## Tuning the density of Si3Ge2SnN8 (Pm) by biaxial strain in the (010) plane

The biaxial strain in the (010) plane giving a density of 4.767 g/cm³ ± 0.020 g/cm³ for Si3Ge2SnN8 (Pm) is sought. Runs are made with PET-MAD-S 1.6 in UPET 0.3.1. The available settings are limited to -2.4, -1.2, 0, +1.2 and +2.4 %.

At +2.4 %, 4.420 g/cm³ is obtained. Result so far: too low. It is known that stretching a crystal usually lowers its density. Accordingly, +1.2 % was run next and gave 4.506 g/cm³. A straight line through the last two runs reaches the target at about −2.4 %. The nearest available setting, −2.4 %, gives 4.777 g/cm³. This is within the tolerance, and the search ends.